### Finding the share of Au replaced by Pt at which Au (fcc) reaches a target mean nearest-neighbour distance

Finding the share of Au replaced by Pt at which the mean nearest-neighbour distance of Au (fcc) is 2.921 Å, within 0.007 Å, took several EAM calculations in LAMMPS 22 Jul 2025, which I describe below. Runs are possible only at 0, 25, 50, 75 and 100 %, so that is the set of settings to choose from.

I started at 0 % and got 2.937 Å. Because the run at the end of the range already gave too high a value, the remaining candidates all lay on one side of it. Of those, 50 % was next, and it gave 2.863 Å. Because the target falls between the values at 0 % and 50 %, the obvious next setting was 25 %, which gave 2.900 Å. The search ended without a match. The target of 2.921 Å lies between the results for the neighbouring settings 0 % and 25 %, but neither comes within the tolerance. 0 % is the closer one, giving 2.937 Å. Interpolating linearly between the two, the target would be reached at about 11 %.